We have 16 crystals of space group P3m1. We want one with a longitudinal speed of sound of 3.097 km/s, give or take 0.200 km/s. Each candidate is calculated in turn with PET-MAD-S 1.6 in UPET. For each candidate, earlier calculations provide the mean nearest-neighbour distance. These values are collected below.

\begin{tabular}{lr}
\hline
candidate & mean nearest-neighbour distance (Å) \\
\hline
TiNb2MoN4 & 2.18 \\
In3P2N & 2.36 \\
Si4GeC5 & 1.89 \\
SiGe & 2.39 \\
Zn2HgTe2Se & 2.62 \\
MgGeN2 & 1.87 \\
Ga2BP3 & 2.16 \\
Al6PN5 & 1.92 \\
GaIn2P3 & 2.45 \\
InHgPt & 2.78 \\
Nb4CS3 & 2.43 \\
NbGaN2 & 1.97 \\
Zn3Cd3Se2S4 & 2.43 \\
GaIn5SbAs5 & 2.61 \\
Ga5InSb4As2 & 2.57 \\
Al2SbAs & 2.53 \\
\hline
\end{tabular}

Among crystals of space group P3m1, a larger mean nearest-neighbour distance mostly goes with a lower longitudinal speed of sound. Earlier results show this. It guides which candidate to try next.

1. We start with GaIn2P3. The result is 5.042 km/s.
2. The last result is too high. So the next candidate has a larger mean nearest-neighbour distance: InHgPt, at 2.78 Å. It gives 2.967 km/s.

This crystal is the one sought. The search took two runs.